Calculations with PBEsol in Quantum ESPRESSO determine the biaxial strain in the (111) plane at which Mg4SiPbO8 (F-43m) has a band gap of 1.53 eV, to within 0.02 eV. The available settings are limited to 0, +1, +2 and +3 %.

The first run, at 0 %, gives 1.72 eV. Run one sat at the edge of the available settings and came out too high. With one side left to search, +1 % is next. Result: 1.63 eV. The last two runs, joined by a straight line, put the target near +2.1 %. The run at +2 %, the closest setting available, gives 1.52 eV. The target is 1.53 eV, and this result is within tolerance. The search ends after three runs.

All runs described above are listed below in the order performed.

```
strain (%)  band gap (eV)
0                    1.72
1                    1.63
2                    1.52
```